Which crystal, of 11 crystals of space group Cmmm, reaches a transverse speed of sound of 4.032 km/s, within 0.100 km/s? Candidates are calculated singly with PET-MAD-S 1.6 in UPET.

The table lists the volume per atom of each candidate, taken from earlier calculations.

| candidate | volume per atom (Å³) |
|---|---|
| W2MoS9 | 27.259 |
| HfGeO4 | 10.915 |
| NbMo | 16.824 |
| W2MoO9 | 14.898 |
| La3Pb7 | 30.955 |
| TiNbAl6 | 15.668 |
| W2MoSe9 | 31.463 |
| Sc5InN6 | 11.515 |
| CaZnCu4 | 15.119 |
| Cd2SnF6 | 14.007 |
| TaNbMo4 | 16.429 |

For crystals of space group Cmmm, earlier results link a larger volume per atom to a lower transverse speed of sound in most cases, which helps pick the next candidate.

Cd2SnF6 comes first. Its transverse speed of sound is 2.147 km/s. Too low. Next comes HfGeO4, with a smaller volume per atom of 10.915 Å³. Result: 3.998 km/s. A match. Search finished after two runs.